At which biaxial strain in the (0001) plane does the volume per atom of ZrSnSe3S (P3m1) reach 24.76 Å³, within 0.05 Å³? Calculations with PBE+D3(BJ) in VASP answer this. At settings other than -1, 0, +1 and +2 %, no runs can be done.

At 0 %, the first run gives 24.43 Å³. So far the result is too low. Because stretching a crystal usually gives it more volume, the search turns to +1 %. The run there gives 24.77 Å³. The target of 24.76 Å³ is met within the tolerance, and the search is complete after two runs. By interpolation, the setting for exactly 24.76 Å³ is roughly +0.97 %.